Aim: find the biaxial strain in the (100) plane at which the strain normal to the plane of Co2PdPtO4 (C2/m) reaches -0.724 %, within 0.200 %. Calculations with PBEsol in CP2K answer this. The available settings are -3, -1.5, +1.5 and +3 %. No other setting can be run.

Start at -1.5 %. The run gives 0.829 %. The value is too high. We know that a crystal that is stretched in a plane usually gets thinner across it. So we move to +1.5 %. The result is -0.799 %. This matches -0.724 % within the tolerance. The search stops after two runs.